The target is an electron affinity of 4.46 eV for SiO2 (P4_12_12), with a tolerance of 0.01 eV. The setting varied is thickness of a film with (001) faces, and each point is calculated with PBE in Quantum ESPRESSO. The accessible settings are limited to 7.1, 8.9, 10.7 and 12.4 Å.

The search begins at 10.7 Å, with a result of 4.40 eV. The value is too low, but a single point gives no direction. At 8.9 Å the result is 4.46 eV. That matches the target of 4.46 eV within the tolerance, and the search stops here.